We look for the strain along [100] under uniaxial stress that brings the minimum direct gap of AlGa4InN6 (Cm) to 2.810 eV, within 0.009 eV, using HSE06@PBE calculations in GPAW. Before these calculations, each structure was relaxed with LDA. Runs are possible only at the following settings: -1, 0, +1 and +2 %.

The first run, at 0 %, gives 2.936 eV. The value is above the target, but one run cannot show the direction. At -1 % the result is 2.992 eV. By a straight line through the last two points, the target lies at about +2.2 %. +2 % is nearest and gives 2.807 eV. The run at +2 % gives 2.807 eV and meets the target. In all, three runs were needed.

The runs above, listed in the order in which they were carried out:

| strain (%) | minimum direct gap (eV) |
|---|---|
| 0 | 2.936 |
| -1 | 2.992 |
| 2 | 2.807 |